# Screening crystals of space group Immm for a target formation energy

I have 12 crystals of space group Immm to choose from, and I want one with a formation energy of -2.2642 eV/atom within 0.0600 eV/atom. I compute the formation energy for one candidate at a time, with PBE in VASP 6.6.1.

Here is the mean atomic mass of every candidate, known in advance.

| candidate | mean atomic mass (u) |
|---|---|
| Ho8Tm4Ni5Sb | 134 |
| Dy3Co6Sn5 | 102 |
| Ca3Mn2FeGe6 | 60 |
| SnBi2SeS2 | 113 |
| Er3Fe4Ge4 | 92 |
| Ti3CN2 | 31 |
| LuCoSi2 | 73 |
| SrNi2P2 | 53 |
| Sc3SN2 | 32 |
| Mg4CoO5 | 24 |
| ZnPb2TeSe2 | 128 |
| Pt2Ru | 164 |

Earlier results for crystals of space group Immm show that those with a higher mean atomic mass mostly have a higher formation energy, and I used this to guide my choice.

The first calculation, for Sc3SN2, gives -1.7922 eV/atom. Above target, so the next candidate is Mg4CoO5, with a lower mean atomic mass of 24 u. It gives -2.2977 eV/atom. This crystal meets the target of -2.2642 eV/atom, and I stopped the search here.